The search determines the shear strain between [11-20] and [0001] at which the minimum direct gap of ScGaN2 (P3m1) reaches 2.334 eV to within 0.005 eV, using PBEsol calculations in Quantum ESPRESSO 7.5. Values exist only at 0, +1.8, +3.6 and +5.4 %, with no intermediate settings.

Run one, at 0 %, gives 2.424 eV. A value above the target at the outermost setting leaves settings on one side only. The next, +3.6 %, yields 2.377 eV. A straight line through the last two runs reaches the target at about +6.9 %, and the nearest available setting, +5.4 %, gives 2.331 eV. This meets the target of 2.334 eV: at +5.4 % the value is 2.331 eV, after three runs.